# Searching among crystals of space group F-43m for a chosen maximum zone-centre phonon frequency without LO shift

Which of 13 crystals of space group F-43m has a maximum zone-centre phonon frequency without LO shift of 586.0 cm⁻¹, within 30.0 cm⁻¹? We answer this by calculating candidates one by one with PBEsol in Quantum ESPRESSO. The following table gives the mean nearest-neighbour distance of the candidates, as found in earlier calculations.

| candidate | mean nearest-neighbour distance (Å) |
|---|---|
| CsLiNiF6 | 2.053 |
| HfAl2Ru | 2.723 |
| Mg4SiGeO8 | 1.819 |
| TiZnGaIr | 2.639 |
| TiSi5N8 | 1.849 |
| CsRbNiF6 | 2.078 |
| BaTaSbO6 | 2.076 |
| CsKNiF6 | 2.068 |
| CsNaNiF6 | 2.057 |
| BaTiGaIr | 2.909 |
| LiMgCdPd | 2.772 |
| SiGeO4 | 1.628 |
| LiTiAlPd | 2.636 |

Earlier results help here. Among crystals of space group F-43m, those whose mean nearest-neighbour distance is larger mostly have a maximum zone-centre phonon frequency without LO shift that is lower, and this guides the choice.

For BaTiGaIr, the first candidate, the result is 177.7 cm⁻¹. The result is too low. Following the rule of thumb, we pick CsRbNiF6, which has a smaller mean nearest-neighbour distance of 2.078 Å, and obtain 630.5 cm⁻¹. Since the result is too high, we move to LiTiAlPd, whose mean nearest-neighbour distance of 2.636 Å is larger. Its result is 444.1 cm⁻¹. A search of this kind can end without a result, and this one did. The rule that steered the search, together with the values already obtained, places the wanted mean nearest-neighbour distance between 2.078 Å and 2.636 Å. None of the remaining candidates lies in that interval, and the closest result, 630.5 cm⁻¹, belonged to CsRbNiF6.